# Finding the share of Mg replaced by In that gives Na2MgPb (P6_3/mmc) a target lattice parameter c

The question is at which share of Mg replaced by In the lattice parameter c of Na2MgPb (P6_3/mmc) reaches 10.0176 Å, within 0.0200 Å. I approached it with PET-OMAD-S calculations in UPET. The available settings are limited to 0, 25, 50 and 100 %, so the answer has to be taken from among these.

At 25 %, the calculation gives 10.0950 Å. The value is above the target. Since one point does not indicate the direction, I tried 50 % next, which gave 10.0670 Å. Drawing a straight line through the two most recent points puts the target near 94 %, so the next run is at 100 %, the closest setting available, and it yields 9.9746 Å. This concludes the search without success. The results for 50 % and 100 % lie on either side of the target of 10.0176 Å, and no setting exists between them, but both miss the tolerance. Closest is 100 %, which gives 9.9746 Å. Linear interpolation puts the target at approximately 77 %.

Below is a summary of every run mentioned above, listed in the order in which it was made.

| share replaced (%) | c (Å) |
|---|---|
| 25 | 10.0950 |
| 50 | 10.0670 |
| 100 | 9.9746 |